**Shear strain between [0001] and [1-100] needed to reach a target mean nearest-neighbour distance in ZrRuN2 (R-3m)**

The task is to find the shear strain between [0001] and [1-100] at which ZrRuN2 (R-3m) has a mean nearest-neighbour distance of 2.163 Å, to within 0.002 Å. The calculations use PET-OMat-S in UPET 0.3.1. Calculations are available only at the following settings: 0, +1.2, +2.4 and +3.6 %.

The first run, at 0 %, gives 2.197 Å.
The search began at one boundary of the settings, where the value proved too high. Moving to the only side left, it tries +1.2 % and finds 2.186 Å.
From the last two runs, a linear estimate places the target at roughly +3.7 %. The next run is at +3.6 %, the closest available setting, and yields 2.164 Å.
This is within the tolerance, so the search ends here.